## Matching a required density within crystals of space group P3m1

Target: density of 4.54 g/cm³ (tolerance 0.07 g/cm³). Candidates: 12 crystals of space group P3m1. Method: PBEsol+D3, GPAW 26.7.0, one candidate per run.

The following table lists the known mean atomic mass of each candidate.

<table>
<tr><th>candidate</th><th>mean atomic mass (u)</th></tr>
<tr><td>GaInAsP</td><td>72.6</td></tr>
<tr><td>SiGe5Sn2</td><td>78.6</td></tr>
<tr><td>Hg2TeS</td><td>140.2</td></tr>
<tr><td>MgSiAs2</td><td>50.6</td></tr>
<tr><td>Ga6AsP5</td><td>54.0</td></tr>
<tr><td>GaIn5Se5S</td><td>89.2</td></tr>
<tr><td>Ga3AsP2</td><td>57.7</td></tr>
<tr><td>SnSeS</td><td>76.6</td></tr>
<tr><td>AlB2SbP2</td><td>38.7</td></tr>
<tr><td>In2AsP</td><td>83.9</td></tr>
<tr><td>Zn2TeS</td><td>72.6</td></tr>
<tr><td>AlGaInP3</td><td>50.7</td></tr>
</table>

In earlier results for crystals of space group P3m1, mean atomic mass and density mostly rise together: a higher mean atomic mass means a higher density. This informs which candidate is tried. GaIn5Se5S is calculated first. Result: 5.57 g/cm³. This is too high, so a crystal with a lower mean atomic mass is next: GaInAsP, with 72.6 u. It gives 5.07 g/cm³. Fitting a straight line to the last two points gives a mean atomic mass of about 55.0 u. Ga6AsP5, at 54.0 u, is the nearest match left. It yields 4.34 g/cm³. A straight line through the last two results puts the target at a mean atomic mass of about 59.1 u. Of the candidates left, Ga3AsP2 comes nearest, at 57.7 u, and it gives 4.55 g/cm³. The crystal sought has been found, after four runs.